My question here is simple: what biaxial strain in the (001) plane brings the density of SnPbSeS (Pmm2) to 6.48 g/cm³, give or take 0.01 g/cm³? To find out, I ran PBE calculations in VASP. I could only run the calculations at -2.25, -1.5, -0.75 and 0 %, so the answer has to come from those settings.

I started at 0 % and got 6.42 g/cm³. So far the value was too low. It is well established that stretching a crystal usually lowers its density, so the next setting to try was -0.75 %, and it gave 6.48 g/cm³. That is close enough to the target of 6.48 g/cm³, so the search ends after two runs.